Which of 12 crystals that contain titanium reaches a mean nearest-neighbour distance of 2.098 Å, within 0.030 Å? Each candidate is calculated in turn with PET-OMAD-S in UPET.

The mean atomic mass of each candidate is already known and is listed below.

```
candidate,mean atomic mass (u)
TiSn5N8 (F-43m),53.8
Ti6Ga2B (P-62m),48.6
ZrTiV2Si4 (Pm),44.2
Ti3AlN (Pm-3m),36.9
Ti3CN2 (Immm),30.6
TiWGe (P-62m),101.4
SrCaZrTiO6 (P-42c),36.3
TiZnPd2 (P4/mmm),81.5
TiO2 (P3_221),26.6
TiTaRh6 (Fm-3m),105.8
Ti2GeO6 (C222),29.4
Ti6GaSiB (P-6),44.0
```

The choice is guided by earlier results for crystals that contain titanium, in which the mean nearest-neighbour distance is mostly larger where the mean atomic mass is higher.

The search starts with ZrTiV2Si4, which gives 2.459 Å. Since the result lies above the target, the next candidate should have a lower mean atomic mass. The choice is TiO2 (26.6 u), giving 1.805 Å. A linear estimate from the last two results places the target near a mean atomic mass of 34.5 u. The closest remaining candidate is SrCaZrTiO6 (36.3 u), which gives 2.083 Å. This crystal matches the target, and the search ends here.